Our task is to find, among 14 crystals that contain carbon, a crystal with a minimum direct gap of 0.572 eV, within 0.100 eV. Each candidate is calculated in turn with LDA, using SIESTA. Earlier calculations provide the mean nearest-neighbour distance for each of the candidates, and we collect these values in the table that follows.

```
candidate,structure,mean nearest-neighbour distance (Å)
SiSnC2,P-6m2,1.95
ZrC,zinc blende,2.17
MgCN2,P6_3/mmc,1.47
CO2,I-42d,1.39
SiC3,P-4m2,1.68
SiSn5C6,P31m,2.05
K2PdC2,P-3m1,2.08
Sb2CO5,Imm2,1.73
CuCSN,P6_3mc,1.47
SiGe2C3,P3m1,1.81
KC,Immm,2.09
Al4C3,R-3m,1.96
HfSiC2,P6_3mc,1.94
TaBiC2,R3m,2.11
```

Our choice is guided by earlier results for crystals that contain carbon, in which a larger mean nearest-neighbour distance mostly went along with a smaller minimum direct gap. We start with MgCN2, whose minimum direct gap comes out as 3.713 eV. As the last result is too high, we pick HfSiC2, whose mean nearest-neighbour distance of 1.94 Å is larger, and find 0.987 eV. If we draw a straight line through the last two results, the target falls at a mean nearest-neighbour distance of roughly 2.01 Å. The closest remaining candidate is SiSn5C6, at 2.05 Å, which yields 1.863 eV. Against the rule of thumb, the result for SiSn5C6 moved away from the target, so the mean nearest-neighbour distance alone does not settle the matter. We proceed with the next step. Since the result is too high, ZrC comes next. Its mean nearest-neighbour distance of 2.17 Å is larger. The calculation gives 0.521 eV. Since this is within the tolerance of the target, this crystal is the one we were looking for.